Selecting from crystals of three elements by formation energy

We searched 14 crystals of three elements for one with a formation energy of −0.5038 eV/atom, within 0.1000 eV/atom. Each candidate was calculated in turn with PBEsol in Quantum ESPRESSO. The table lists the mean atomic mass of each candidate, which was already known.

| candidate | structure | mean atomic mass (u) |
|---|---|---|
| GaCuS2 | P3m1 | 49.35 |
| PdPtSe4 | P2_1/c | 102.90 |
| Ga2InN3 | I4/mmm | 49.38 |
| ZrNb3C4 | Pm-3m | 52.25 |
| Fe4Co5Pt | Cmmm | 71.31 |
| Al3CuAg | P3m1 | 50.47 |
| Ca2SnO4 | I4/mmm | 37.55 |
| MgGeO2 | R-3m | 32.23 |
| ZrSiO4 | Pmc2_1 | 30.55 |
| ZrSnC2 | P-4m2 | 58.49 |
| HfNbC2 | I4_1/amd | 73.85 |
| Ti2NbN3 | Immm | 38.44 |
| Na5Li3Te4 | P-43m | 53.85 |
| IrSbSe | P2_13 | 130.98 |

For crystals of three elements, earlier results show that the formation energy is mostly higher where the mean atomic mass is higher. The search made use of this.

For Al3CuAg, the first candidate, the formation energy is −0.0699 eV/atom. The value is too high. The next candidate, Ca2SnO4, has a lower mean atomic mass of 37.55 u and gives −2.4340 eV/atom. The linear estimate for the mean atomic mass is 48.10 u. Among those left, GaCuS2 is closest, at 49.35 u. Its value is −0.5214 eV/atom. This crystal meets the target of −0.5038 eV/atom, and the search ends.